The task here is to find the share of Br replaced by I at which CsAuBr3 (I4/mmm) has a mean nearest-neighbour distance of 2.801 Å, allowing 0.010 Å either way. The calculations use PET-MAD-S 1.6 in UPET. For this question, I am limited to 0, 25, 58.3, 83.3 and 100 %.

I begin at 0 %, which gives 2.767 Å. My first run used a setting at the end of the range, and its value came out too low. Only settings on one side remain, so I try 58.3 % next, which gives 2.877 Å. Fitting a straight line through the two latest runs, I estimate 18 %. At 25 %, the closest setting available, the value is 2.805 Å. This result lies within the tolerance of the target value, so no further run is needed.